Adjustment of the minimum direct gap of Si3N4 (I-43d) through the pressure

Runs at different values of the pressure were performed with PBE in PySCF in order to bring the minimum direct gap of Si3N4 (I-43d) to 4.27 eV, within 0.01 eV. The set of settings for which runs are possible is limited to 0, 5, 10, 15 and 20 GPa.

A first run at 0 GPa gives 4.20 eV. With the first run placed at the extreme setting and its value too low, all remaining candidates lay on one side. Of these, 10 GPa was calculated next and yielded 4.33 eV.

A linear estimate from the last two runs places the target at about 5.4 GPa. The calculation is therefore performed at 5 GPa, the closest available setting, and yields 4.27 eV. This is within the tolerance of the target, 4.27 eV, and the search was ended after three runs.